Pressure as a control on the lattice parameter a of Kr (fcc)

We search for the pressure that brings the lattice parameter a of Kr (fcc) to 5.373 Å within 0.050 Å, using PET-OMat-S+D3(BJ) in UPET. Runs are available at 0, 2, 4, 6 and 8 GPa and at no other setting.

We start at 0 GPa and obtain 5.923 Å.
With the value too high, the study turns to the side that the physics favours, because pressure usually shortens the lattice parameters. It runs 2 GPa and obtains 5.382 Å.
This is within the tolerance, so the search ends.